At what biaxial strain in the (10-10) plane does the strain normal to the plane of Se (P3_221) come to -1.927 %, within 0.200 %? This is settled by calculations with VASP using vdW-DF-cx. In practice this question can only be addressed at -1.6, -0.8, +0.8 and +1.6 %, since these are the only settings at which runs are possible.

A calculation at -0.8 % provides the starting value of 1.101 %. The result so far was too high, and since a crystal that is stretched in a plane usually gets thinner across it, the next run used +1.6 %, which gave -1.942 %. The result is therefore close enough to the target, and the search concluded after two runs.